Screening crystals of three elements by their effective hole mass

Our task is to find a crystal. It should have an effective hole mass of 1.228 mₑ, within 0.040 mₑ. The candidates are 11 crystals of three elements, and we calculate them one by one with WC in PySCF. All structures had been relaxed in advance. That relaxation used r2SCAN, a different method. Here is a table of the band gap for all candidates. The values come from earlier calculations.

```
candidate         structure  band gap (eV)
GaAlP2                 P3m1           1.33
HfGeO3                  R3m           3.55
Al3SbAs2               P3m1           0.34
ZnHgS2               P6_3mc           0.30
B2PN                   P3m1           0.40
HfSnO3                  R3m           2.64
GaAlSb2                P3m1           0.34
InBN2                  P3m1           0.92
Al6As5P                  Pm           1.36
HfPbO3     cubic perovskite           2.38
HfSnO3     cubic perovskite           1.72
```

We can use earlier results for crystals of three elements. In these, a larger band gap usually comes with a larger effective hole mass. So the band gap helps us choose.

Let us begin with Al6As5P. Its effective hole mass is 0.250 mₑ.

The result is below what we want. We turn to HfGeO3, which has a larger band gap of 3.55 eV. Its calculation gives 1.414 mₑ.

The result is above what we want. We turn to HfSnO3 (R3m), which has a smaller band gap of 2.64 eV. Its calculation gives 0.851 mₑ.

This search ends without finding the wanted crystal. The results so far narrow the band gap down to a range. The search rule narrows it in the same way. That range runs from 2.64 eV to 3.55 eV. No untried candidate has a band gap inside it. The closest we came was HfGeO3, at 1.414 mₑ.